Crystals of three elements: selection by shear modulus

The aim is to find, among 10 crystals of three elements, one with a shear modulus of 31 GPa within 3 GPa. Candidates are calculated one at a time with MACE-MPA-0+D3(BJ) in MACE. For each candidate, previous calculations provide the formation energy, as shown below.

```
candidate         structure  formation energy (eV/atom)
Ta2Te2S9               Fdd2                       −0.47
AlInS3                  R32                       −0.88
YSbO4                  P2/c                       −2.64
SrSnO3     cubic perovskite                       −2.47
Lu3NbO7                Pnma                       −3.57
Al2SeS                 P3m1                       −0.77
Zr2Se3S                  Cm                       −1.43
P4S3O3                   C2                       −0.86
Lu4S5O                   Cm                       −2.40
In5As3P2                R3m                       −0.18
```

Within crystals of three elements, earlier data show that crystals with a higher formation energy mostly have a lower shear modulus. This is used to direct the search. For the first candidate, YSbO4, the shear modulus is found to be 68 GPa. Since the result is too high, Zr2Se3S is chosen next for its higher formation energy of −1.43 eV/atom. The result is 24 GPa. The result falls short of the target, so the search turns to a lower formation energy. With Lu4S5O, whose formation energy is −2.40 eV/atom, the value is 29 GPa. With the target at 31 GPa, this result is close enough, and the search concludes with this crystal.